# Biaxial strain in the (001) plane and the mean nearest-neighbour distance of MgZnIn4O8 (F-43m)

In this example, runs with PBE in VASP are made at different settings of biaxial strain in the (001) plane until the mean nearest-neighbour distance of MgZnIn4O8 (F-43m) lies within 0.001 Å of 2.088 Å. Only the settings -3, -2, -1 and 0 % can be computed.

A first calculation at -3 % gives 2.071 Å. The value so far is too low. Since stretching a crystal usually moves its atoms apart, the next setting is -1 %, which gives 2.088 Å. This meets the target of 2.088 Å within the tolerance. The search is complete.